Which of 10 crystals that contain aluminium has a formation energy of -2.19 eV/atom, within 0.09 eV/atom? The formation energy is calculated with LDA in SIESTA, one candidate at a time.

Previous work has computed the mean nearest-neighbour distance for each candidate. The table collects these values.

\begin{tabular}{lr}
\hline
candidate & mean nearest-neighbour distance (Å) \\
\hline
Al4GaN5 (R3m) & 1.883 \\
AlIn2Sb2N (I-4m2) & 2.443 \\
Mn2AlCu (Pmmm) & 2.504 \\
LiAl (Fd-3m) & 2.712 \\
ScAlN2 (R-3m) & 2.096 \\
AlGaIn2N4 (R3m) & 1.977 \\
GaAlN2 (P3m1) & 1.895 \\
AlBAs2 (P-3m1) & 2.173 \\
KAlC2O6 (R-3) & 1.484 \\
AlInP2 (R3m) & 2.401 \\
\hline
\end{tabular}

Earlier results for crystals that contain aluminium show a pattern. Those with a larger mean nearest-neighbour distance mostly have a higher formation energy. That helps steer the search.

Starting with Al4GaN5, we get -1.71 eV/atom. That is too high, so the next candidate should have a smaller mean nearest-neighbour distance. The choice is KAlC2O6, whose mean nearest-neighbour distance is 1.484 Å. It gives -2.25 eV/atom. It lies within the tolerance, so this is the crystal that was sought. The search took two runs.